Sought is the share of Ge replaced by Si at which ZrMnIrGe (F-43m) has a band gap of 0.39 eV (within 0.01 eV). Calculations with PBEsol in VASP are used for this. Only the settings 0, 33.3, 66.7 and 100 % can be used for the runs.

A starting run at 66.7 % yields 0.48 eV.

Too high a value is found, but one run does not show the direction. A second run at 33.3 % gives 0.40 eV. The target of 0.39 eV is reached within the tolerance. No further settings were tried.